### Selecting a crystal with a set minimum direct gap from crystals that contain tin

Goal: a minimum direct gap of 3.048 eV, within 0.080 eV, among 9 crystals that contain tin. One candidate per run, calculated with r2SCAN in the unnamed plane-wave code. Each candidate's mean nearest-neighbour distance, as obtained in earlier calculations, is given here.

```json
[
  {"candidate": "SiGeSnN4", "structure": "Cm", "mean nearest-neighbour distance (Å)": 1.900},
  {"candidate": "Li2SnN2", "structure": "P-3m1", "mean nearest-neighbour distance (Å)": 2.095},
  {"candidate": "SnSiO4", "structure": "Cmmm", "mean nearest-neighbour distance (Å)": 1.833},
  {"candidate": "SnPb6Te7", "structure": "R-3m", "mean nearest-neighbour distance (Å)": 3.250},
  {"candidate": "HfSiSn2O8", "structure": "Cmmm", "mean nearest-neighbour distance (Å)": 1.914},
  {"candidate": "ScAuSn", "structure": "half-Heusler", "mean nearest-neighbour distance (Å)": 2.799},
  {"candidate": "Sr2CaGa3Sn3H3", "structure": "R3", "mean nearest-neighbour distance (Å)": 2.161},
  {"candidate": "GeSnTe2", "structure": "C2/m", "mean nearest-neighbour distance (Å)": 3.010},
  {"candidate": "Zr2TiSnO8", "structure": "I-42m", "mean nearest-neighbour distance (Å)": 1.981}
]
```

In earlier results on crystals that contain tin, mean nearest-neighbour distances and minimum direct gaps mostly move in opposite directions, a larger mean nearest-neighbour distance going with a smaller minimum direct gap. The search relies on this. The first candidate is Zr2TiSnO8, with a minimum direct gap of 2.708 eV. Since the value is too low, the next candidate is SnSiO4, whose mean nearest-neighbour distance is smaller (1.833 Å). Result: 3.023 eV. The search stops here, since this crystal matches 3.048 eV.